At which pressure does the maximum zone-centre phonon frequency without LO shift of TaNi2 (I4/mmm) reach 268.21 cm⁻¹, within 1.00 cm⁻¹? We answer this with calculations using PET-MAD-S 1.6 in UPET 0.3.1. Runs can be done at 0, 5, 10 and 15 GPa, and at no other setting.

The first setting tried is 10 GPa, which gives 284.40 cm⁻¹.

This is too high. One run does not show which direction to go, so a second run is made at 15 GPa. It gives 292.05 cm⁻¹.

A linear estimate from the last two runs puts the target near -0.6 GPa. We use the closest available setting, 0 GPa. It gives 267.73 cm⁻¹.

This is within the tolerance, so the search ends.